Finding the biaxial strain in the (0001) plane that gives SiC (wurtzite) its target mean nearest-neighbour distance

We want the biaxial strain in the (0001) plane at which the mean nearest-neighbour distance of SiC (wurtzite) comes to 1.882 Å, give or take 0.002 Å. Calculations with PET-OMat-S+D3(BJ) in UPET should tell us. Keep in mind that the calculations can only be done at -1, -0.5, 0, +0.5 and +1 %.

Our first run is at 0 %. It comes out at 1.879 Å.

So far the result is too low. We know that stretching a crystal usually moves its atoms apart, so that points to +1 % as the next setting. It gives 1.894 Å.

We now have the target bracketed by 0 % and +1 %. Next is +0.5 %, between them, giving 1.887 Å.

No setting hits the target. The target of 1.882 Å falls between the results for 0 % and +0.5 %, but neither lands within the tolerance. The closest is 0 %, at 1.879 Å. A straight line between the two puts the target at roughly +0.19 %.